# Finding a crystal with a specified elastic constant C44 among crystals that contain gold

Which of 13 crystals that contain gold has an elastic constant C44 of 15 GPa, within 3 GPa? This was determined by calculating the elastic constant C44 of one candidate at a time in SIESTA with WC. Earlier calculations provide formation energy for all candidates, as summarised below.

```
candidate,structure,formation energy (eV/atom)
BaAu2Se2,I4/mmm,-0.739
NaAuCl2,P4/mmm,-1.010
Cs2AuBiBr6,P4/mmm,-1.237
MgAuF3,cubic perovskite,-2.187
CuAu3,Cu3Au type,-0.011
Zn3Au,P-6m2,-0.078
Ag3Au,Cu3Au type,-0.045
BaAu2O2,I4_1/amd,-1.194
FeAu3,Cu3Au type,0.223
Fe3Au,Cu3Au type,0.166
AuSn,NiAs type,-0.126
CuAuI2,P3m1,-0.046
Al2Au,antifluorite,-0.465
```

The choice was guided by a trend seen in earlier results for crystals that contain gold: a higher formation energy mostly comes with a higher elastic constant C44.

For Ag3Au, taken as the first candidate, 60 GPa is obtained. As the result is above the target, BaAu2O2 was chosen next for its lower formation energy (-1.194 eV/atom). This gives 10 GPa. A linear estimate from the last two results places the target near a formation energy of -1.079 eV/atom. The closest remaining candidate is NaAuCl2, at -1.010 eV/atom, which gives 4 GPa. With NaAuCl2, the value moved away from the target, which the rule of thumb did not predict. Formation energy therefore does not account for everything, and more candidates are tried. To bring the result up, BaAu2Se2 was tried, having a higher formation energy of -0.739 eV/atom. It gives 13 GPa. This is therefore the crystal that was being looked for, with the target of 15 GPa met within tolerance.